Finding the pressure at which Sr2CrN3 (P-1) reaches a chosen lattice parameter a

This section shows how the pressure needed for a lattice parameter a of 5.561 Å in Sr2CrN3 (P-1) can be found by calculation. We accept a deviation of 0.020 Å and use PET-OMat-S in UPET. In the present case, a calculation can be run at 0, 3, 6 and 12 GPa only.

We begin at 0 GPa and obtain 5.755 Å. Our result is too high, and we use what is known to decide the next step. As pressure usually shortens the lattice parameters, the appropriate setting is 3 GPa. With it we obtain 5.656 Å. A linear estimate from the last two runs places the target near 5.9 GPa. The closest setting we can use is 6 GPa, and there the result is 5.574 Å. The result meets the target of 5.561 Å within the tolerance, and no further runs are needed.

Each run mentioned in this section appears in the table below, in chronological order.

```
pressure (GPa),a (Å)
0,5.755
3,5.656
6,5.574
```